We search 14 crystals of space group R-3m that contain oxygen for one with a volume per atom of 13.09 Å³. A deviation of up to 0.20 Å³ is accepted. Each candidate is calculated in turn with PBE+U in VASP 6.6.1.

Before the search, the mean atomic mass is known for all candidates. Here are the values.

| candidate | mean atomic mass (u) |
|---|---|
| Na2Mn3BiO8 | 39.13 |
| Li2Cr3BiO8 | 36.20 |
| Li5FeNi4O10 | 24.27 |
| MnFe3Co2O8 | 33.45 |
| Nb4Co3O12F2 | 37.07 |
| Mn5SbO8 | 37.46 |
| SrTa2V2O11 | 45.46 |
| Li4Ni3TeO8 | 28.71 |
| Cr3CdNiO8 | 35.01 |
| Mn3NiCu2O8 | 34.19 |
| Ba3LuV4O12 | 49.14 |
| Na2Cr3NiO8 | 27.76 |
| Li4ScCo3O8 | 23.59 |
| Fe3Cu3MoO8 | 38.81 |

We use a rule from earlier results for crystals of space group R-3m that contain oxygen. In these crystals, the volume per atom mostly rises with the mean atomic mass. So a higher mean atomic mass points to a larger volume per atom. The first candidate is MnFe3Co2O8. Its volume per atom comes out at 11.05 Å³. The value is too low. We therefore choose a crystal with a higher mean atomic mass. That crystal is Na2Mn3BiO8, with 39.13 u. It gives 12.99 Å³. The value meets the target of 13.09 Å³. The search ends with this crystal.